Search over pressure for a given lattice parameter a of CuBiH4 (Cmmm)

This section determines, by PBE+D3(BJ) calculations in the unnamed code, the pressure that brings the lattice parameter a of CuBiH4 (Cmmm) to 6.14 Å with a tolerance of 0.01 Å. Only the settings 0, 1, 2, 3 and 4 GPa are available for these runs.

Run one is made at 0 GPa and gives 6.26 Å.

The value so far is too high. Since pressure usually shortens the lattice parameters, the next setting lies on the side this indicates, and 2 GPa gives 6.14 Å. With this the target of 6.14 Å is met to within tolerance, and no further runs are needed.